Controlling the maximum zone-centre phonon frequency without LO shift of GaS (R-3m) by biaxial strain in the (0001) plane

At what biaxial strain in the (0001) plane does the maximum zone-centre phonon frequency without LO shift of GaS (R-3m) reach 352 cm⁻¹ within 2 cm⁻¹? Runs with LDA in the unnamed plane-wave code settle this. Calculations are available only at -2.4, -1.2, 0, +1.2 and +2.4 %, so the answer must be chosen from these settings.

A first calculation at 0 % yields 364 cm⁻¹. The value is too high so far, and the direction of change is not yet known, so -1.2 % is tried next. The result is 372 cm⁻¹.

Because the value moved the wrong way, the direction is reversed and +1.2 % is tried, giving 357 cm⁻¹. A linear estimate from the last two results puts the target at about +2.0 %, so the run is made at +2.4 %, the closest setting available, and gives 349 cm⁻¹. Between the neighbouring settings +1.2 % and +2.4 % the result crosses 352 cm⁻¹, but no available setting lands within the tolerance. The closest is +2.4 %, at 349 cm⁻¹. A linear estimate puts the crossing at about +1.9 %.

A complete list of the runs, in the order they were made, appears in the table below.

```
strain (%)  max. phonon at Γ, no LO shift (cm⁻¹)
0                                            364
-1.2                                         372
1.2                                          357
2.4                                          349
```